The question addressed here is which biaxial strain in the (001) plane gives TaNbN2 (Imm2) a density of 12.54 g/cm³, to within 0.05 g/cm³. Runs are carried out with LDA in SIESTA 5.4.2. Only the settings -3, -1.5, 0, +1.5 and +3 % are available for these runs.

A first calculation at 0 % returns 11.97 g/cm³.

It is known that stretching a crystal usually lowers its density. With the present value too low, the search therefore moves to -3 %, which returns 12.53 g/cm³.

The result is within tolerance, which concludes the search.